Search over strain along [1-100] under uniaxial stress for a chosen uniaxial stress of ZrNiCu (P-62m)

The target was a uniaxial stress of 1.30 GPa for ZrNiCu (P-62m), within 0.10 GPa, reached by varying the strain along [1-100] under uniaxial stress. The calculations used PBE in VASP. Runs were possible only at -1.5, -0.75, +0.75 and +1.5 %.

At -0.75 %, the first run gave -0.69 GPa.
The last value came out too low. As more stretching needs more tensile stress, the appropriate side was clear, and +0.75 % produced 0.67 GPa.
A straight line through the two latest runs gave about +1.44 % for the target, so the next run was at +1.5 %, the closest available. It gave 1.30 GPa.
As this lay within the tolerance, the search stopped here, having used three runs.

Below is the full sequence of runs, given in the order they were performed.

| strain (%) | uniaxial stress (GPa) |
|---|---|
| -0.75 | -0.69 |
| 0.75 | 0.67 |
| 1.5 | 1.30 |